# Matching a wanted minimum direct gap among crystals of space group Cm

This section looks for one among 10 crystals of space group Cm with a minimum direct gap of 0.480 eV, within 0.050 eV. Candidates are calculated one at a time with PBE+D3(BJ) in GPAW. All structures had first been relaxed with PBE. The table lists each candidate with its mean atomic mass, which is already known.

| candidate | mean atomic mass (u) |
|---|---|
| Al2GaInSb4 | 91 |
| Al3GaAs3P | 51 |
| Al2Ga5InAs8 | 70 |
| Ga3SbAsP | 73 |
| AlGa3As3P | 61 |
| AlB7N8 | 13 |
| GaSb2AsP2 | 75 |
| AlIn5P6 | 66 |
| Al2Ga4As3P3 | 54 |
| Ga6As5P | 69 |

Among crystals of space group Cm, the mean atomic mass and the minimum direct gap mostly move in opposite directions. So a higher mean atomic mass points to a smaller minimum direct gap. This guides the next choice.

First, AlIn5P6 is calculated. The result is 0.847 eV. Since this is too high, GaSb2AsP2 is chosen next. Its mean atomic mass, 75 u, is higher. It gives 0.589 eV. The value is too high. So the search moves to a higher mean atomic mass. The next candidate is Al2GaInSb4 (91 u), which gives 0.200 eV. The wanted mean atomic mass lies between 75 u and 91 u, judging by the results and the rule that guided the search. No untried candidate falls in this range. The search therefore ends here, after three runs. The closest value was 0.589 eV, for GaSb2AsP2.